Calculations with SevenNet-0+D3(BJ) in SevenNet are used to find at which biaxial strain in the (001) plane the maximum zone-centre phonon frequency without LO shift of Cu2HgGeS4 (I-42m) comes to 351.42 cm⁻¹, within 0.50 cm⁻¹. Runs could be performed at 0, +0.75, +1.5 and +2.25 % and at no other settings.

The first run, at 0 %, gives 355.22 cm⁻¹.

With the first run placed at the extreme end of the range and its result too high, the search could only move in one direction. +0.75 % was therefore tried next, giving 351.77 cm⁻¹. That result is within the tolerance, and no further runs were needed.